The task is to find which of 11 crystals of space group Pm has a maximum atomic spin moment of 1.91 μB, within 0.08 μB. Single-candidate runs with PBEsol in GPAW are used.

Earlier calculations give the following values of the density of states near the Fermi level for the candidates.

| candidate | DOS within 0.2 eV of the Fermi level (states/eV per atom) |
|---|---|
| CoPd4PtSi3 | 0.5 |
| Al2Ni2Cu3Ag3 | 0.6 |
| VMnS2O2 | 0.6 |
| Fe4CoNi | 0.9 |
| Co6NiPd | 1.1 |
| MnFe2PtB4 | 0.6 |
| VPd3Pt2Si3 | 0.5 |
| Fe3Co4Pd | 0.9 |
| CoPd | 1.0 |
| Fe2CuPtB4 | 0.5 |
| CoAg4PdSn2 | 0.6 |

The selection uses a trend seen in earlier results for crystals of space group Pm: a higher density of states near the Fermi level mostly comes with a larger maximum atomic spin moment.

Al2Ni2Cu3Ag3 is taken first. Result: 0.21 μB. The result is too low. CoPd, with a higher density of states near the Fermi level of 1.0 states/eV per atom, follows and gives 1.93 μB. With a deviation from 1.91 μB inside the tolerance, this crystal is the one sought.